Finding the strain along [111] under uniaxial stress that gives BaZrO3 (cubic perovskite) a chosen transverse strain

Target: a transverse strain of -0.128 % ± 0.030 % for BaZrO3 (cubic perovskite). Setting varied: strain along [111] under uniaxial stress. Method: PBE, run in VASP 6.6.1. Only the settings -1, -0.5, +0.5 and +1 % are available for runs.

The search starts at -1 %, which gives 0.263 %. The result so far is too high. As a crystal that is stretched in one direction usually shrinks across it, the search moves to +0.5 %, which yields -0.130 %. That is within the tolerance. The search stops here, after two runs.